Our question is which of 13 crystals that contain nitrogen has an elastic constant C33 of 524.20 GPa, allowing a tolerance of 20.00 GPa. We calculate the elastic constant C33 with PET-OMat-S in UPET, one candidate after another. The table below lists the volume per atom of all candidates, taken from calculations done earlier.

```
candidate,structure,volume per atom (Å³)
ZrHf3N4,I4/mmm,11.8
HfGe5N8,I-4,12.4
ZrTi2N3,I4/mmm,10.6
TaWMo2N2,P4mm,12.3
Zr2TiNbN4,P4/mmm,11.3
CrMo3N4,P-6m2,9.6
Sc2InN3,I4/mmm,12.1
TaNb2VN4,R3m,10.6
LaGa2N3,P-3m1,12.4
Ga3In2N5,R3m,13.5
Mg6Zn2BN,P4/mmm,17.3
YInN2,P4/mmm,14.0
Ta2NbN3,P-6,11.6
```

We can let earlier results guide the search. Among crystals that contain nitrogen, those with a larger volume per atom have mostly shown a lower elastic constant C33.

1. Our first choice is YInN2. Its elastic constant C33 turns out to be 264.74 GPa.
2. This is too low, so we next try a crystal with a smaller volume per atom: Zr2TiNbN4, whose volume per atom is 11.3 Å³. It gives 514.97 GPa.

That is close enough to 524.20 GPa, which makes this crystal the one we wanted. We needed two runs to find it.